### Finding a target longitudinal speed of sound among crystals of three elements

We search among 8 crystals of three elements for one with a longitudinal speed of sound of 4.3 km/s. A difference of 0.1 km/s is allowed. Each candidate is calculated in turn with SevenNet-l3i5 in SevenNet.

For each candidate, earlier calculations provide the mean nearest-neighbour distance. The following table collects them.

```
candidate  structure  mean nearest-neighbour distance (Å)
CoNi2Pt         Pmmm                               2.5095
Zr3HfO8           P1                               2.1031
ZnIn2O4       spinel                               2.1032
FeCo2Ni         P2/m                               2.4985
Cs2AuF4       I4/mmm                               2.4598
Pb4SeS3         C2/m                               3.0144
ZnSiO3          C2/m                               1.7799
Co2NiRu2         R3m                               2.5259
```

We choose the next candidate with a rule from earlier results. For crystals of three elements, the longitudinal speed of sound is mostly lower when the mean nearest-neighbour distance is larger. Our first choice is ZnSiO3. The calculated longitudinal speed of sound is 7.2 km/s. This is too high. So we pick a crystal with a larger mean nearest-neighbour distance: FeCo2Ni, with 2.4985 Å. It gives 5.4 km/s. The straight line through the last two results reaches the target at a mean nearest-neighbour distance of about 2.9376 Å, and Pb4SeS3 (3.0144 Å) is closest among those left. It gives 3.3 km/s. This lies below the target. So we move to a smaller mean nearest-neighbour distance. Co2NiRu2 has 2.5259 Å and gives 5.1 km/s. After four runs, the search stops. The results and the search rule point to a mean nearest-neighbour distance between 2.5259 Å and 3.0144 Å. None of the remaining candidates lies there. The nearest value came from Co2NiRu2: 5.1 km/s.